Finding a crystal with a chosen band gap among crystals that contain indium

The task is to find, among 10 crystals that contain indium, a crystal with a band gap of 4.3 eV, to within 0.1 eV. Each candidate is calculated separately with SCAN in VASP. We start from values found in earlier calculations. The following table gives the volume per atom for each candidate.

| candidate | volume per atom (Å³) |
|---|---|
| Y2Sc5InN8 (C222) | 12.40 |
| Nb3In (Pm-3n) | 18.50 |
| AlIn2N3 (I-4m2) | 13.61 |
| AlIn2SbP2 (Imm2) | 26.51 |
| Sc3InO6 (Pc) | 11.59 |
| InAgPb2 (P-6m2) | 27.65 |
| AlIn5N6 (P31m) | 14.52 |
| AlIn (P4/mmm) | 20.88 |
| AlIn5N6 (P-4m2) | 14.57 |
| Ga3InN4 (P-4m2) | 12.33 |

For crystals that contain indium, earlier results suggest a pattern. Where the volume per atom is larger, the band gap is mostly smaller. We let this guide the search.

1. The search opens with AlIn5N6 (P-4m2), whose band gap turns out to be 0.3 eV.
2. The result falls short of the target. So we look for a smaller volume per atom and take Sc3InO6, with 11.59 Å³. Its result is 4.4 eV.

That value is near enough to the target, and we stop here with this crystal.